**Finding the biaxial strain in the (010) plane that gives WMo7N8 (Cm) a set in-plane stress**

We calculate the in-plane stress of WMo7N8 (Cm) with r2SCAN in VASP 6.6.1 at several values of the biaxial strain in the (010) plane until it equals 20.27 GPa within 2.00 GPa. Only the settings -3, -1.5, +1.5 and +3 % are available for runs.

First, at -3 %, the result is -19.88 GPa. So far the value is too low, and more stretching needs more tensile stress. This points to +1.5 %, giving 11.01 GPa. A linear estimate puts the target at about +2.8 %, so +3 % is next and gives 20.71 GPa. The target of 20.27 GPa is met within the tolerance, and the search stops here.

The runs are listed below in the order in which they were made.

```
strain (%),in-plane stress (GPa)
-3,-19.88
1.5,11.01
3,20.71
```